We search 13 crystals that contain vanadium for one with a formation energy of −0.534 eV/atom within 0.040 eV/atom, calculating formation energy with MACE-MPA-0 in MACE 0.3.16 for one candidate at a time.

From earlier calculations, the candidates have the following volumes per atom:

```
candidate         volume per atom (Å³)
V3Fe3Sn2 (P-6m2)                  14.8
Ta3Nb4VN8 (Cm)                    10.7
VMo4 (Fmmm)                       15.3
Ta2V2WC5 (R-3m)                   10.2
VWN2 (P3m1)                       10.9
HfTiVN3 (P3m1)                    10.0
V3Ge4Sn (P-43m)                   24.2
VMo2N3 (P-6m2)                     9.6
NbVN2 (P4/mmm)                     9.9
TaNb4VC2N4 (Cm)                   10.8
TaVN2 (Imm2)                      10.0
TaV (CsCl type)                   15.7
Ta3NbV2AsP5 (Cm)                  15.2
```

The selection is guided by earlier results for crystals that contain vanadium: in these, volume per atom and formation energy mostly increase together.

1. For Ta3Nb4VN8, the first candidate, the calculated formation energy is −1.041 eV/atom.
2. The value falls short of the target. V3Fe3Sn2, whose volume per atom is larger at 14.8 Å³, is calculated next. It gives 0.036 eV/atom.
3. The last two points, taken as linear, give a volume per atom of about 12.6 Å³ for the target. The nearest remaining candidate, VWN2 with 10.9 Å³, gives −0.526 eV/atom.

As this result lies within tolerance of the target value, this crystal is the one sought.